## Finding the pressure at which Ru (hcp) attains a target volume per atom

I searched for the pressure at which the calculated volume per atom of Ru (hcp) equals 13.413 Å³ within 0.009 Å³. All runs used EAM in LAMMPS 22 Jul 2025. I could run the calculations only at the following settings: 0, 2, 4 and 8 GPa.

The starting point was 0 GPa, where the value came out as 13.581 Å³. The last result was too high, and because pressure lowers the volume per atom, the following run used 2 GPa. It returned 13.514 Å³.

A linear estimate from the last two results puts the target near 5.0 GPa. I used the closest available setting, 4 GPa, which gave 13.471 Å³. A straight line through the last two runs reaches the target at about 6.7 GPa. The nearest available setting is 8 GPa, and it gave 13.409 Å³. The result meets the target of 13.413 Å³ within the tolerance, which ended the search after four runs.